Runs with vdW-DF-C09 in SIESTA determine at which biaxial strain in the (001) plane the mean nearest-neighbour distance of MoTeSe (Pm) comes to 2.6124 Å, within 0.0009 Å. Runs can be made at -0.8, 0, +0.8 and +1.6 % and at no other settings.

Starting at 0 %, the result is 2.6150 Å.

The result so far is too high. The search continues on the side indicated by the fact that stretching a crystal usually moves its atoms apart, with −0.8 % giving 2.6103 Å.

No available setting reaches the target of 2.6124 Å within tolerance. The results for the neighbouring settings −0.8 % and 0 % bracket it, but neither is close enough. The closest is −0.8 %, with 2.6103 Å, and a straight line between the two results reaches the target at about −0.44 %.